### Finding the thickness of a film with (11-20) faces that gives WMoC2 (P-6m2) a chosen work function

I want to find the thickness of a film with (11-20) faces at which WMoC2 (P-6m2) has a work function of 3.918 eV, within 0.005 eV. For this I use BLYP in SIESTA 5.4.2. For the structures I relied on a prior relaxation with r2SCAN, a separate method from the one behind these numbers. The runs I have available cover 4.3, 5.8, 7.2 and 8.7 Å and nothing in between.

My first calculation is at 4.3 Å. It gives 3.820 eV. Since the first run sat at the edge of the range and fell short, I can only move in one direction. I take 7.2 Å and obtain 3.901 eV.

Right direction, too small a step. Moving on to 8.7 Å, I find 3.918 eV. That is within the tolerance, so I stop here.

I collect every run from the steps above in the following table, in the order in which they were made.

<table>
<tr><th>thickness (Å)</th><th>work function (eV)</th></tr>
<tr><td>4.3</td><td>3.820</td></tr>
<tr><td>7.2</td><td>3.901</td></tr>
<tr><td>8.7</td><td>3.918</td></tr>
</table>